This search looks for the biaxial strain in the (0001) plane at which the density of BN (P6_3/mmc) comes to 2.36 g/cm³, to within 0.01 g/cm³. rev-vdW-DF2 calculations, run in VASP 6.6.1. Only -3, -2, -1 and 0 % are open for calculation.

Run 1: 0 %, result 2.31 g/cm³. As stretching a crystal usually lowers its density, a value that is too low calls for a step toward −1 %. That run gives 2.36 g/cm³. Close enough to the target of 2.36 g/cm³. Search finished.